For 11 crystals of space group P4/mmm, the elastic constant C11 is not yet known. The crystal that reaches 246 GPa, within 10 GPa, is located by calculating the candidates successively with MACE-MPA-0+D3(BJ) in MACE.

The table below gives, for each candidate, the mean nearest-neighbour distance obtained in earlier calculations.

| candidate | mean nearest-neighbour distance (Å) |
|---|---|
| Ba2YTaO6 | 2.227 |
| KLaHfSnO6 | 2.199 |
| K2ZnH2Br2 | 2.460 |
| BaTiSO2 | 2.283 |
| BaSrSO | 2.864 |
| BaZrAl2O6 | 2.007 |
| LaTi2AgO6 | 2.094 |
| BaSr2Ti4PbO12 | 2.128 |
| CsPbBr2Cl | 3.142 |
| NaLaTi2O6 | 2.087 |
| SrCaHf2O6 | 2.219 |

Earlier results for crystals of space group P4/mmm show that those with a larger mean nearest-neighbour distance mostly have a lower elastic constant C11. This guides the choice of candidates. The first calculation concerns LaTi2AgO6, and the result is 339 GPa. A larger mean nearest-neighbour distance is called for, as the last value was too high. For BaTiSO2, with a mean nearest-neighbour distance of 2.283 Å, the calculation gives 208 GPa. On a linear estimate from the two most recent results, the target corresponds to a mean nearest-neighbour distance near 2.228 Å. The closest remaining candidate is Ba2YTaO6, at 2.227 Å. Its result is 244 GPa. This crystal is the one sought, and the search concludes after three runs.